### Search over pressure for the change in volume per atom of Ba4Zr3TiO12 (P4/mmm)

The question was at which pressure the change in volume per atom of Ba4Zr3TiO12 (P4/mmm) reached −3.3 %, within 0.2 %. It was answered with PBEsol calculations in VASP. Runs were available for 2, 4, 6 and 8 GPa, and only for these.

The run at 2 GPa came first and yielded −1.2 %. With the first run at the end of the range and its value too high, only one direction was left to search. The run at 6 GPa followed and returned −3.3 %. The target was reached at 6 GPa, with −3.3 %. The search took two runs.